Target: a density of 5.35 g/cm³ (tolerance 0.01 g/cm³) for CdGeAs2 (Aem2), adjusted through the biaxial strain in the (100) plane. Method: PET-MAD-S 1.6, UPET. Calculations are available only at -0.8, 0, +0.8 and +1.6 %.

The search starts at 0 %, with a result of 5.47 g/cm³.

Because stretching a crystal usually lowers its density and the present value is too high, setting +0.8 % was taken next. It gave 5.41 g/cm³.

A linear estimate based on the last two runs gives about +1.60 %. Of the available settings, +1.6 % is closest. It yields 5.35 g/cm³.

The deviation from the target of 5.35 g/cm³ is within the tolerance, and the search ends after three runs.